Target: a volume per atom of 29.5 Å³ for Cs2BaZrS4 (P-3m1), within 0.1 Å³, reached by adjusting the pressure. Each run is a PBE calculation in VASP. Only the settings 0, 0.5, 1 and 2 GPa can be used for runs.

A first run at 0 GPa gives 31.5 Å³. So far the result is too high. It is known that pressure lowers the volume per atom. The next setting was therefore 1 GPa, which gave 30.4 Å³. A straight line through the last two runs reaches the target at about 1.82 GPa. The nearest available setting, 2 GPa, gives 29.5 Å³. This is within the tolerance of the target, and the search ends.